A mean nearest-neighbour distance of 1.868 Å, within 0.001 Å, was sought for VMn2BiO7 (Cm) by varying the biaxial strain in the (001) plane. All runs were performed with PBE in VASP 6.6.1. Results can be obtained at -2, -1, 0, +1 and +2 %, and at no other settings.

Initially, a value of 1.860 Å was obtained at 0 %.
Because stretching a crystal usually moves its atoms apart, a value that is too low indicates on which side the next setting should lie. Accordingly, +1 % was tried, with a result of 1.866 Å.
Continuing in the same direction, a run was made at +2 %, which yielded 1.872 Å.
The search ended without a suitable setting. The target of 1.868 Å lies between the results for the neighbouring settings +1 % and +2 %, but neither is within the tolerance. The closer of the two is +1 %, with 1.866 Å, and a straight line between the two results reaches the target at about +1.3 %.